## A search over crystals that contain barium for a given maximum zone-centre phonon frequency without LO shift

Calculations with PET-OMat-S in UPET are used to identify which of 9 crystals that contain barium has a maximum zone-centre phonon frequency without LO shift of 171 cm⁻¹, to within 20 cm⁻¹. They are done one candidate at a time. The table below lists the volume per atom of every candidate, taken from earlier calculations.

<table>
<tr><th>candidate</th><th>volume per atom (Å³)</th></tr>
<tr><td>Ba4HgSnS6 (P-3m1)</td><td>30.00</td></tr>
<tr><td>BaSrHf2Au4Bi4 (R3m)</td><td>29.76</td></tr>
<tr><td>BaLi2 (P6/mmm)</td><td>37.56</td></tr>
<tr><td>BaMoP2O8 (P-3m1)</td><td>15.22</td></tr>
<tr><td>BaCu2S3 (Cmcm)</td><td>20.96</td></tr>
<tr><td>Ba2ZrTe4 (I4/mmm)</td><td>39.50</td></tr>
<tr><td>Ba2NbAlO6 (P4/mmm)</td><td>13.33</td></tr>
<tr><td>Ba2HfSe2S2 (I4/mmm)</td><td>29.27</td></tr>
<tr><td>Ba2BiSbS6 (Fm-3m)</td><td>27.75</td></tr>
</table>

The choice is guided by earlier results for crystals that contain barium, which show that those with a larger volume per atom mostly have a lower maximum zone-centre phonon frequency without LO shift. For Ba2NbAlO6, taken first, the result is 672 cm⁻¹. The value is above the target, which points to a larger volume per atom. Accordingly, Ba2BiSbS6 (volume per atom 27.75 Å³) is calculated and gives 340 cm⁻¹. A straight line through the last two results puts the target at a volume per atom of about 35.09 Å³. Of the remaining candidates, BaLi2 comes nearest (37.56 Å³), and it gives 265 cm⁻¹. Too high. We move to a larger volume per atom and take Ba2ZrTe4, whose volume per atom is 39.50 Å³. The result is 181 cm⁻¹. Since this is within the tolerance, this crystal is the one that was looked for.